I search for the biaxial strain in the (0001) plane that gives Ru3WO8 (R-3) a mean nearest-neighbour distance of 1.980 Å (tolerance 0.001 Å), calculating with PET-OMAD-S in UPET. I can only run the calculations at 0, +0.8, +1.6 and +2.4 %.

First run at 0 %: 1.961 Å.

The last result is too low, and stretching a crystal usually moves its atoms apart. I therefore chose +0.8 % as the next setting. Result: 1.971 Å.

The linear estimate from the last two runs is about +1.52 %. Nearest setting available: +1.6 %. Result: 1.981 Å.

That is within the tolerance, so I stop here after three runs.